Goal: a transverse speed of sound of 2.145 km/s ± 0.040 km/s among 13 crystals that contain copper. Candidates are calculated one by one (EAM, LAMMPS).

Each candidate's volume per atom, taken from earlier calculations, is listed below.

| candidate | structure | volume per atom (Å³) |
|---|---|---|
| Fe2NiCu | P3m1 | 11.7 |
| CoNiCu2 | Imm2 | 11.5 |
| Cu3Ag | Cu3Au type | 13.3 |
| Cu4AgPt | Cm | 13.0 |
| NiCu2Pt | C2/m | 11.7 |
| Co2Cu4Ag | C2/m | 12.7 |
| ZrCu2Pd | P4/mmm | 14.9 |
| FeCo2Cu | P4/mmm | 11.4 |
| CoCuAg | P3m1 | 13.7 |
| CoCuAg2 | Pmm2 | 14.6 |
| CoCu3 | Cu3Au type | 11.6 |
| CoCu | C2 | 11.4 |
| Cu3AgPt | Cm | 13.3 |

The choice is guided by earlier results for crystals that contain copper: a larger volume per atom mostly means a lower transverse speed of sound.

For Cu4AgPt, tried first, the transverse speed of sound comes out at 1.550 km/s. Below the target, so a smaller volume per atom is needed: FeCo2Cu, at 11.4 Å³, gives 2.460 km/s. The result is too high. Co2Cu4Ag, with the larger volume per atom of 12.7 Å³, follows and gives 1.851 km/s. Too low, hence Fe2NiCu, with volume per atom 11.7 Å³, which is smaller. It gives 2.181 km/s. This matches 2.145 km/s within the tolerance, so this crystal is the one looked for.